### Search over share of Pd replaced by Pt for the transverse speed of sound of CrPd4 (I4/m)

The share of Pd replaced by Pt at which CrPd4 (I4/m) has a transverse speed of sound of 2.034 km/s (tolerance 0.005 km/s) is determined from a series of r2SCAN calculations with the unnamed code. Calculations are available only at 0, 25, 62.5, 75 and 100 %.

Run 1: 0 %, result 2.065 km/s.
Run 1 was placed at a boundary setting and returned a value above the target. All remaining candidates lie on one side of it. The next run, at 62.5 %, returned 2.020 km/s.
By a linear estimate from the two latest runs, the target lies at about 43 %. The run is made at 25 %, the nearest possible setting, and gives 2.046 km/s.
The search ends without a match. Settings 25 % and 62.5 % are neighbours and their results enclose 2.034 km/s, yet both fall outside the tolerance. Closest: 25 %, 2.046 km/s. Interpolated setting for the target: about 42 %.